At which biaxial strain in the (100) plane does the maximum zone-centre phonon frequency without LO shift of NiRuSi2 (P2_1) reach 443.46 cm⁻¹, within 0.40 cm⁻¹? Calculations with LDA in VASP answer this. Sampling is restricted to -0.8, 0, +0.8 and +1.6 %, with nothing in between.

A first calculation at −0.8 % returns 450.07 cm⁻¹.

Starting from an extreme setting gave a value that was too high. That leaves settings on one side only, and +0.8 % comes next, with a result of 443.24 cm⁻¹. This falls within the tolerance, so the search for 443.46 cm⁻¹ ends with two runs.